## Setting the mean nearest-neighbour distance of WSe2 (P6_3/mmc) by variation of shear strain between [11-20] and [1-100]

The aim was to find the shear strain between [11-20] and [1-100] at which the mean nearest-neighbour distance of WSe2 (P6_3/mmc) reached 2.5259 Å, within 0.0006 Å. This was determined by calculations with r2SCAN+rVV10 in VASP 6.6.1. No settings other than 0, +1.12, +2.25 and +3.38 % could be used for the runs.

The initial setting was 0 %, for which 2.5343 Å was obtained. Because the opening run sat at an extreme of the range and its result exceeded the target, the search continued from the one side left open. Setting +1.12 % was tried next and yielded 2.5301 Å. From a linear estimate based on the last two runs, the target was expected at about +2.2 %. The next run, at +2.25 %, gave 2.5257 Å. This value satisfied the tolerance set for the target, and the search finished after three runs in total.